# Protocol: the biaxial strain in the (0001) plane needed for a target mean nearest-neighbour distance of MgZnO2 (P3m1)

At which biaxial strain in the (0001) plane does the mean nearest-neighbour distance of MgZnO2 (P3m1) come to 1.9750 Å, within 0.0009 Å? I settle this with PET-MAD-S 1.6 calculations in UPET. The protocol allows runs at -0.8, 0, +0.8 and +1.6 % and at no other settings.

I begin with a run at -0.8 % and obtain 1.9634 Å. So far the value is too low. It is known that stretching a crystal usually moves its atoms apart. I therefore choose +0.8 % as the next setting and obtain 1.9754 Å.

With this the target is met, and I close the search after two runs. An interpolation between the runs puts exactly 1.9750 Å at roughly +0.747 %.